## Progress on adjusting pressure to bring the mean nearest-neighbour distance of ZnPb3S4 (R-3m) to a target value

The question for ZnPb3S4 (R-3m) is at which pressure its mean nearest-neighbour distance reaches 2.821 Å, within 0.001 Å. We answer it with MACE-MPA-0+D3(BJ) calculations in MACE 0.3.16. We can run the calculation at 0, 0.5, 1 and 2 GPa, but not at settings between these values.

A first run at 2 GPa yields 2.792 Å. Our current value was too low. Physics helps here: pressure usually brings the atoms closer together. That fixes the side of the next setting, 1 GPa, and the run there gave 2.806 Å. A straight line through the last two runs reaches the target at about -0.07 GPa. The nearest setting available is 0 GPa, and it gives 2.821 Å. This result is inside the tolerance, so the search is complete.